The minimum direct gap of BaTiO3 (cubic perovskite) as a function of strain along [110] under uniaxial stress

For BaTiO3 (cubic perovskite), the minimum direct gap depends on the strain along [110] under uniaxial stress. We look for the setting that gives 2.28 eV, within 0.01 eV, using r2SCAN in VASP 6.6.1. These results rest on structures relaxed with PBEsol, which is another method than the one used here. The available settings are limited to 0, +0.5, +1 and +1.5 %. Other settings cannot be computed.

The first run, at 0 %, gives 2.31 eV. The first setting tried was the outermost one available. The value it produced was too high. Only one direction is left open. The next run uses +0.5 % and returns 2.28 eV. This is within the tolerance of the target, so the search ends after two runs.